## Crystals that contain rhodium screened by maximum zone-centre phonon frequency without LO shift

Of 11 crystals that contain rhodium, one with a maximum zone-centre phonon frequency without LO shift of 412.5 cm⁻¹, within 8.0 cm⁻¹, is sought. Each candidate is calculated in turn with PBEsol in GPAW 26.7.0.

Values of mean nearest-neighbour distance from earlier calculations are as follows.

| candidate | structure | mean nearest-neighbour distance (Å) |
|---|---|---|
| LiRh2As | Heusler | 2.546 |
| Al3Rh | P4/mmm | 2.645 |
| CuRh | CsCl type | 2.546 |
| SrRh2 | cubic Laves | 2.859 |
| Cu3Rh | Cmmm | 2.568 |
| TiRh | CsCl type | 2.665 |
| PdRh2 | Immm | 2.680 |
| TiAl2Rh | P4/mmm | 2.744 |
| Al4CoNi2Rh | Pmmm | 2.484 |
| AgRh3 | P4/mmm | 2.661 |
| Al4CoRh2Ru | P4mm | 2.534 |

In earlier results for crystals that contain rhodium, the maximum zone-centre phonon frequency without LO shift is mostly lower where the mean nearest-neighbour distance is larger. This is used to select among the candidates.

The first candidate is TiAl2Rh. Its maximum zone-centre phonon frequency without LO shift: 387.3 cm⁻¹. Too low, so a crystal with a smaller mean nearest-neighbour distance is next: PdRh2, with mean nearest-neighbour distance 2.680 Å. It gives 212.2 cm⁻¹. With PdRh2, the result moved away from the target. The rule of thumb fails here, so mean nearest-neighbour distance is not the only factor. The search continues. Since the last result is too low, the next candidate has a smaller mean nearest-neighbour distance: Al4CoNi2Rh, at 2.484 Å, giving 412.3 cm⁻¹. This crystal is the one sought, and the search ends.